We search 8 crystals that contain cadmium for a density of 4.5 g/cm³, within 0.1 g/cm³, calculating one candidate after another with PET-MAD-S 1.6 as implemented in UPET 0.3.1.

Below we list the mean atomic mass, which is already available for all candidates.

```
candidate    structure  mean atomic mass (u)
Cd6Te2SeS3        P3m1                    92
Be3Cd4Te6Se        R3m                    94
CdHg4S5            R3m                   108
SrCdSi3           I4mm                    57
ZnCd2SeS2         P3m1                    72
Mg2Cd2TeSe3         Cm                    80
CdAs2           I4_122                    87
ScCdAg2        Heusler                    93
```

Looking at earlier results for crystals that contain cadmium, a higher mean atomic mass usually comes with a higher density. The search makes use of this.

Our first calculation, for ZnCd2SeS2, yields 4.9 g/cm³.

Too high, so a lower mean atomic mass is called for. The next choice is SrCdSi3, at 57 u, and it yields 4.5 g/cm³.

So this crystal is the one sought, found in two runs.